The question is which of 15 crystals of space group Pm-3m that contain selenium has a volume per atom of 32.1 Å³, within 0.9 Å³. I calculated the volume per atom one candidate at a time with PBE in VASP. For each candidate I already had the mean atomic mass, shown in this table.

```
candidate  mean atomic mass (u)
Al6SiSe3                  42.69
Pb4TeSe3                 149.16
GaSe4                     77.12
SnPb3Se4                 132.02
CaSn3Se4                  89.01
ZnSe7                     77.27
Hg2Se3                   127.62
Sn3SbSe                  111.37
MgSe                      51.64
LiSe6                     68.68
GeSn3Se                  101.55
Ca3CrSe4                  61.01
Cs3Sb4Se                 120.59
Pb4Te3Se                 161.32
ZnBe3Se4                  51.04
```

Earlier results for crystals of space group Pm-3m that contain selenium suggest that the volume per atom is mostly larger when the mean atomic mass is higher. That guided my choice.

I started with SnPb3Se4, which gives 29.5 Å³. That is too low. The next candidate has a higher mean atomic mass. It is Pb4TeSe3, at 149.16 u, and it gives 31.5 Å³. This crystal is the one I was searching for.